Which of 9 films with (001) faces that contain tellurium has a surface energy of 0.17 J/m², within 0.02 J/m²? Calculations with PBE in the unnamed plane-wave code, one candidate at a time, can find out.

Earlier calculations already give the mean nearest-neighbour distance of each candidate, as the table shows.

```
candidate,crystal structure,film,mean nearest-neighbour distance (Å)
MnTe2(001),Fd-3m,5.5 Å,2.6100
MgTe(001),rock salt,9.0 Å,2.9136
Cr2NiTe4(001),C2/m,11.9 Å,2.6173
Cr3Te4(001),C2/m,12.3 Å,2.6734
Ni3Te2(001),P2_1/m,15.2 Å,2.5131
PdTe2(001),Pa-3,6.7 Å,2.7173
Ta4InTe4Se4(001),F-43m,5.6 Å,2.6399
TaTeS(001),F-43m,16.0 Å,2.5668
Fe2TeO6(001),P4_2/mnm,4.5 Å,1.8840
```

A useful pattern holds for films with (001) faces that contain tellurium in earlier results: a larger mean nearest-neighbour distance mostly comes with a lower surface energy.

The search starts with Ta4InTe4Se4(001), which gives 0.28 J/m².

Since the value is above the target, PdTe2(001) follows, its mean nearest-neighbour distance of 2.7173 Å being larger. It returns 0.18 J/m².

This crystal fits, and the search ends here.